We sought the strain along [1-100] under uniaxial stress at which the minimum direct gap of GaP (wurtzite) reaches 1.38 eV, within 0.01 eV, using PBE calculations in GPAW 26.7.0. The crystal structures used in these calculations had previously been relaxed at the PBEsol level. Runs can be carried out only at 0, +0.5, +1 and +1.5 %, with no intermediate settings.

The search starts at +0.5 % with a result of 1.41 eV. This exceeds the target, so a second run at +1 % was needed to see which way to proceed, and it gives 1.36 eV. Although the target of 1.38 eV falls between the results for +0.5 % and +1 %, which are neighbours among the available settings, neither lies within the tolerance. We therefore report +1 % as the closest setting, with 1.36 eV. A straight line through the two results crosses the target at about +0.80 %.